The aim here is to find the share of Si replaced by Ge that gives Si3N4 (I-43d) a formation energy of -0.349 eV/atom within 0.050 eV/atom. All calculations were done with MACE-MPA-0 in MACE. Only 0, 16.7, 66.7, 83.3 and 100 % can be used as settings.

The first run, at 100 %, gives -0.031 eV/atom. First run: an extreme setting, and the value is too high. There is nothing further out in that direction, so the search moves the other way. 83.3 % gives -0.193 eV/atom. Drawing a straight line through the two most recent results puts the target at roughly 67 %. The nearest setting I can use is 66.7 %. It gives -0.366 eV/atom. The value is within the tolerance, so the search was complete after three runs.